Question: at which biaxial strain in the (0001) plane does the volume per atom of GeSn3Se6S2 (P-3m1) reach 24.09 Å³, within 0.03 Å³? Calculations with PBE+D3(BJ) in VASP are used to find out. Runs can be done only at -1.6, -0.8, 0, +0.8 and +1.6 %.

At 0 % the result is 23.94 Å³.

So far the value is too low. Known from physics: stretching a crystal usually gives it more volume. Next run uses +0.8 % and gives 24.10 Å³.

Close enough to 24.09 Å³. Stopped after two runs.